Which of 11 crystals with the wurtzite structure has a longitudinal speed of sound of 4.59 km/s, within 0.20 km/s? The longitudinal speed of sound is calculated for one candidate at a time, with PBEsol in GPAW 26.7.0. Earlier calculations provide the volume per atom of all candidates. They are collected in the table below.

```
candidate  volume per atom (Å³)
ZnO                        11.8
MgS                        22.5
MgO                        11.9
CdSe                       28.0
InP                        25.3
BeTe                       22.1
MgTe                       33.3
ZnS                        19.2
MgSe                       26.1
AlN                        10.5
SiSn                       26.9
```

Earlier results for crystals with the wurtzite structure show that those with a larger volume per atom mostly have a lower longitudinal speed of sound. This trend guided the choice of candidates.

AlN is calculated first. Its longitudinal speed of sound comes out as 10.54 km/s. This is too high. A crystal with a larger volume per atom is next. This is MgTe, with a volume per atom of 33.3 Å³. It gives 3.68 km/s. The last two results define a straight line. It reaches the target near a volume per atom of 30.3 Å³. CdSe, with 28.0 Å³, is closest. It yields 3.56 km/s. The result for CdSe goes against the rule of thumb. It lies further from the target. Factors other than the volume per atom matter as well. The search goes on. Since the result is too low, I chose a crystal with a smaller volume per atom next, namely InP (25.3 Å³), and it gives 4.81 km/s. A straight line through the last two results puts the target at a volume per atom of about 25.8 Å³. Of the remaining candidates, MgSe comes nearest, with 26.1 Å³. It gives 4.53 km/s. The crystal meets the condition. The search took five runs.